## Target lattice parameter a for Al2Ga3Sb4As (Imm2): scan of share of Ga replaced by In

Which share of Ga replaced by In gives Al2Ga3Sb4As (Imm2) a lattice parameter a of 4.35 Å within 0.01 Å? Runs with r2SCAN in the unnamed plane-wave code answer this. Runs are possible only at 0, 33.3, 66.7, 83.3 and 100 %.

Run 1 at 0 %: 4.29 Å. With the value from the extreme setting too low, the search moves inward to 33.3 %, which gives 4.35 Å. That matches 4.35 Å within tolerance, and the search stops here, after two runs.